The search concerned 14 films that contain zirconium. An ionisation energy of 6.282 eV, with a tolerance of 0.100 eV, was to be found, and the candidates were calculated one at a time at the PBE level with VASP 6.6.1.

The mean nearest-neighbour distance of each candidate is known from earlier calculations and is listed below.

```
candidate,crystal structure,film,mean nearest-neighbour distance (Å)
ZrHfS4(100),I-4m2,5.1 Å,2.4251
MgZrO3(11-20),R3c,5.3 Å,1.9846
BaSrZrHfO6(100),I-4,11.7 Å,2.1459
SrZrO3(100),Pnma,11.8 Å,2.1270
ZrHfTi2O8(010),Imm2,10.1 Å,1.9230
CaZrPN(11-20),R3m,5.3 Å,2.2666
Sr2ZrSnO6(100),I4/m,5.8 Å,2.1040
ZrTiO4(110),Pmc2_1,7.2 Å,1.8838
Zr2SnO6(010),–,"8 Å, Sn at the surface",2.0270
Zr2Pt2SiGe(11-20),R3m,8.7 Å,2.5745
Y2ZrCdO6(001),P2_1/c,5.8 Å,2.0695
Zr2Rh2BiSb(11-20),R3m,4.5 Å,2.5684
CaZrCu2Sn2(11-20),R3m,4.5 Å,2.6389
ZrO2(100),P4_2/nmc,9.1 Å,2.0673
```

Since, for films that contain zirconium, a larger mean nearest-neighbour distance has mostly been accompanied by a lower ionisation energy in earlier results, candidates are chosen with this in view. ZrO2(100) was calculated first, yielding an ionisation energy of 5.074 eV. A result below the target was obtained, so ZrTiO4(110) was selected, having a smaller mean nearest-neighbour distance of 1.8838 Å. The calculation gave 7.452 eV. A linear estimate from the last two results indicated a mean nearest-neighbour distance of about 1.9741 Å. The nearest remaining candidate, MgZrO3(11-20) (1.9846 Å), yielded 6.262 eV. The target of 6.282 eV is thus met within the tolerance, and the search is concluded after three runs.